### Finding the pressure that gives PtSnS4 (P2/m) a target volume per atom

Runs with PBE+D3(BJ) in VASP are to find the pressure at which the volume per atom of PtSnS4 (P2/m) is 19.18 Å³, within 0.09 Å³. Choice of setting is restricted to 0, 1, 2 and 4 GPa.

Beginning at 0 GPa: 20.03 Å³. The result so far is too high, and pressure lowers the volume per atom. 2 GPa is therefore next and gives 19.02 Å³. Between 0 GPa and 2 GPa the target is crossed. Next 1 GPa, giving 19.46 Å³. Between 1 GPa and 2 GPa the result crosses the target of 19.18 Å³, but both miss the tolerance, and there is no setting between them. Best result: 19.02 Å³, for 2 GPa. A straight line between the two reaches the target near 1.6 GPa.